Task: tune the biaxial strain in the (0001) plane until ZrSiC2 (P3m1) has a band gap of 0.586 eV, within 0.020 eV. All runs are r2SCAN in VASP 6.6.1. The available settings are limited to -1.5, -0.75, 0, +0.75 and +1.5 %, and the answer must be sought among these.

The first run, at -0.75 %, gives 0.506 eV. Below target. A second run at 0 % should show the direction. It gives 0.599 eV. That is within the tolerance, so the search stops here after two runs. By interpolation between runs, 0.586 eV exactly would sit at about -0.105 %.